We require a crystal, from 14 films that contain yttrium, whose ionisation energy is 5.501 eV (tolerance 0.100 eV). Each candidate is calculated in turn with the unnamed code at the r2SCAN+rVV10 level. Earlier calculations give the following values of mean nearest-neighbour distance for the candidates.

```
candidate        crystal structure                   film  mean nearest-neighbour distance (Å)
YPO4(110)                 I4_1/amd                  7.3 Å                               1.6654
LaY3O6(11-20)                 P3m1                  5.6 Å                               2.1927
Ba2YNbO6(110)                Fm-3m                 12.0 Å                               2.1521
YVO4(101)                   I4_1/a                 13.7 Å                               1.8036
LaY4N5(11-20)                 R-3m                  3.5 Å                               2.1685
YScInN3(110)                  I4mm                  4.7 Å                               2.2184
YScIn2N4(11-20)                  –  7 Å, Y at the surface                               2.1046
YTaO4(110)                    C2/c                  9.5 Å                               1.9530
YSc2In2N5(010)                Imm2                  6.9 Å                               2.2686
Y2ZnNiO6(11-20)                R-3                  5.4 Å                               1.9317
YPtSb(110)            half-Heusler                  4.6 Å                               2.6778
Y2Si2O7(110)                  C2/m                 16.1 Å                               1.7332
Y2ScGaN4(11-20)                R3m                  6.6 Å                               2.0786
Y2O3(0001)                    R-3c                  7.6 Å                               2.1537
```

The selection draws on earlier results for films that contain yttrium, in which a larger mean nearest-neighbour distance has mostly been accompanied by a lower ionisation energy.

We began with YScIn2N4(11-20), which gives 4.254 eV. Next comes Y2ZnNiO6(11-20), chosen for its smaller mean nearest-neighbour distance of 1.9317 Å because the last result was too low, and it yields 6.459 eV. The last two results, joined by a straight line, point to a mean nearest-neighbour distance of about 2.0068 Å. YTaO4(110), with 1.9530 Å, is the closest remaining candidate and gives 5.513 eV. This crystal meets the requirement, and no further candidates need checking.